### Searching crystals of space group P-4m2 that contain sulfur for a target maximum zone-centre phonon frequency without LO shift

We searched 9 crystals of space group P-4m2 that contain sulfur for a maximum zone-centre phonon frequency without LO shift of 327 cm⁻¹ (tolerance 5 cm⁻¹), calculating one candidate after another with SevenNet-0 in SevenNet. The table gives the volume per atom of each candidate, taken from earlier calculations.

| candidate | volume per atom (Å³) |
|---|---|
| Pb2SeS | 37.998 |
| HfTi3S8 | 18.399 |
| ZrHf3S8 | 20.494 |
| HfSn3S8 | 23.270 |
| Zr3HfS8 | 20.697 |
| LuTaS4 | 19.993 |
| HfPtS4 | 19.204 |
| Cd2SeS | 28.073 |
| MgZnS2 | 21.680 |

For crystals of space group P-4m2 that contain sulfur, earlier results show that a larger volume per atom mostly goes with a lower maximum zone-centre phonon frequency without LO shift. The choice of candidate follows this.

Starting with Zr3HfS8, we obtain 317 cm⁻¹.

That is too low, so next is a crystal with a smaller volume per atom: LuTaS4, at 19.993 Å³. It gives 374 cm⁻¹.

That is too high, so next is a crystal with a larger volume per atom: ZrHf3S8, at 20.494 Å³. It gives 329 cm⁻¹.

This meets the target of 327 cm⁻¹, so it is the crystal in question.